We search for the pressure that brings the minimum direct gap of Al2GaInO6 (R3) to 3.088 eV within 0.010 eV, using BLYP+D3 in SIESTA. The setup permits calculations at 0, 2, 4 and 6 GPa and at no other settings.

A first calculation at 0 GPa returns 2.987 eV. The first run takes the outermost setting and undershoots the target. With settings available on one side only, 4 GPa comes next and produces 3.178 eV. A straight line through the last two runs reaches the target at about 2.1 GPa. The nearest available setting is 2 GPa, which gives 3.085 eV. This lies within the tolerance around the target of 3.088 eV, so the search stops after three runs.

All runs described so far appear in the table below in the order they were made.

| pressure (GPa) | minimum direct gap (eV) |
|---|---|
| 0 | 2.987 |
| 4 | 3.178 |
| 2 | 3.085 |